**Which of the crystals of space group P6_3cm has the wanted band gap on the k-point mesh?**

Among 14 crystals of space group P6_3cm, one with a band gap on the k-point mesh of 0.39 eV, within 0.04 eV, is wanted. The calculations are done with r2SCAN in VASP, candidate by candidate. The crystal structures were relaxed beforehand with PBE+U, a different method from the one used for these calculations. Zero stands for any gap under 0.1 eV.

We already have the mean atomic mass for all candidates, as listed below.

| candidate | mean atomic mass (u) |
|---|---|
| La2YCr3O9 | 44 |
| HoMnO3 | 54 |
| Na2Li6MnO6 | 16 |
| Sc2V3InO9 | 33 |
| VAg8O6 | 67 |
| La2LuCr3O9 | 50 |
| Na2Li6CrO6 | 16 |
| LuSc2Mn3O9 | 38 |
| Na8MnO6 | 22 |
| CrCu8O6 | 44 |
| Cs2Rb6VO6 | 62 |
| Mn3Cr2InO9 | 35 |
| ErMnO3 | 54 |
| Li5CrAg3O6 | 34 |

We can narrow the search with a trend seen in earlier results for crystals of space group P6_3cm: those with a higher mean atomic mass mostly have a smaller band gap on the k-point mesh. We begin with Na8MnO6. Its band gap on the k-point mesh comes out as 0.72 eV. Too high. The next choice is Sc2V3InO9, with a higher mean atomic mass of 33 u, and it yields 0.39 eV. Since this is close enough to 0.39 eV, we have found the crystal and stop here after two runs.